### Screening crystals of space group Pmn2_1 for a target lattice parameter a

Which of 10 crystals of space group Pmn2_1 has a lattice parameter a of 3.2746 Å, within 0.0200 Å? I calculate the lattice parameter a with r2SCAN+D3(BJ) in GPAW, one candidate at a time. The table below lists the mean atomic mass of each candidate, which is already known.

\begin{tabular}{lr}
\hline
candidate & mean atomic mass (u) \\
\hline
SiP2C & 25.5 \\
WTe2 & 146.3 \\
SnO & 67.4 \\
W2Se3S & 106.1 \\
NbReTe2S2 & 99.7 \\
WMoTe2Se2 & 115.5 \\
Bi2S2ICl & 107.4 \\
WMoTe4 & 131.7 \\
SiAs2C & 47.5 \\
TaIrTe4 & 147.3 \\
\hline
\end{tabular}

In earlier results for crystals of space group Pmn2_1, the lattice parameter a was mostly larger when the mean atomic mass was higher. This guides the search.

For SiP2C, the first candidate, the lattice parameter a comes out as 3.2319 Å. That is too low, so I take a crystal with a higher mean atomic mass next: SnO, whose mean atomic mass is 67.4 u. It gives 3.2849 Å. With this crystal the search is complete after two runs.